The transverse speed of sound of 10 crystals of three elements is calculated one candidate at a time, with PET-OMat-S in UPET 0.3.1, until one reaches 3.403 km/s within 0.060 km/s.

For each candidate, the volume per atom from earlier calculations is:

```json
[
  {"candidate": "Co5Ir5Ru2", "structure": "P3m1", "volume per atom (Å³)": 13.07},
  {"candidate": "Cd5Te4Se", "structure": "R3m", "volume per atom (Å³)": 35.02},
  {"candidate": "InFe2Pb", "structure": "Imm2", "volume per atom (Å³)": 18.91},
  {"candidate": "Cu2SO", "structure": "R-3m", "volume per atom (Å³)": 11.76},
  {"candidate": "Si5GePb2", "structure": "Cmm2", "volume per atom (Å³)": 25.46},
  {"candidate": "MgAl3Si8", "structure": "R-3m", "volume per atom (Å³)": 18.13},
  {"candidate": "YAl8Ru4", "structure": "I4/mmm", "volume per atom (Å³)": 15.98},
  {"candidate": "LaNiSb", "structure": "half-Heusler", "volume per atom (Å³)": 24.16},
  {"candidate": "MnNiPt", "structure": "P3m1", "volume per atom (Å³)": 13.62},
  {"candidate": "TiVO3", "structure": "cubic perovskite", "volume per atom (Å³)": 11.47}
]
```

Within crystals of three elements, earlier results show volume per atom and transverse speed of sound mostly moving in opposite directions, a larger volume per atom with a lower transverse speed of sound. This guides the search.

The search starts with Si5GePb2, which gives 2.431 km/s. The result lies below the target, so YAl8Ru4 is tried next, as its volume per atom is smaller (15.98 Å³). It gives 3.466 km/s. Drawing a straight line through the two most recent results points to a volume per atom of roughly 16.56 Å³. Among the candidates left, MgAl3Si8 lies closest, at 18.13 Å³, and its calculation returned 3.401 km/s. This meets the target within the tolerance, so the search ends here with this crystal.